For HfSnO4 (Pmma), we seek the biaxial strain in the (100) plane at which the density equals 5.025 g/cm³ within 0.020 g/cm³, using PBEsol calculations in the unnamed code. For reference, the available settings are -4.5, -3, -1.5 and 0 %, and no others.

The search starts at 0 %, with a result of 4.916 g/cm³. A value that is too low calls for a change of setting, and stretching a crystal usually lowers its density. The next choice is -3 %, with a result of 5.114 g/cm³. A linear estimate from the last two runs puts the target near -1.7 %. The closest setting that can be used is -1.5 %, and it gives 5.012 g/cm³. The value is now close enough to 5.025 g/cm³, and the search ends after three runs.

Below, the runs described in this text are set out in the order they were done.

```
strain (%)  density (g/cm³)
0                     4.916
-3                    5.114
-1.5                  5.012
```